Calculations with PBE in VASP are used to determine the biaxial strain in the (0001) plane at which the density of states near the Fermi level of MnNiGe (P6_3/mmc) equals 0.69 states/eV per atom, within 0.01 states/eV per atom. Runs can be performed at -3, -2, -1 and 0 %, and at no other setting.

The search starts at 0 %, with a result of 0.71 states/eV per atom. The first run used the extreme setting at one end of the available range, and its value was already too high. Only settings on one side of it could therefore bring the value down, and the next run used -2 %, which gave 0.65 states/eV per atom. A linear estimate based on the last two runs points to about -0.7 %, and the nearest available setting, -1 %, yields 0.69 states/eV per atom. This meets the target within the tolerance. In total, three runs were needed.